Dependence of the band gap of BaSrTi2O6 (I4mm) on the biaxial strain in the (001) plane

At which biaxial strain in the (001) plane does the band gap of BaSrTi2O6 (I4mm) come to 1.83 eV, within 0.01 eV? I answered this with calculations using PBE in SIESTA. Only -2.4, -1.2, 0, +1.2 and +2.4 % can be used as settings.

I started at 0 %, which gives 1.79 eV.

Because the result is too low and a single point gives no direction, the next run was at +1.2 %. It yields 1.75 eV.

A straight line through the last two runs reaches the target at about −1.2 %. The nearest available setting is −1.2 %, which gives 1.82 eV.

That is close enough to the target of 1.83 eV, and no further runs were needed.

The following table gives the complete sequence of runs described above.

```json
[
  {"strain (%)": 0, "band gap (eV)": 1.79},
  {"strain (%)": 1.2, "band gap (eV)": 1.75},
  {"strain (%)": -1.2, "band gap (eV)": 1.82}
]
```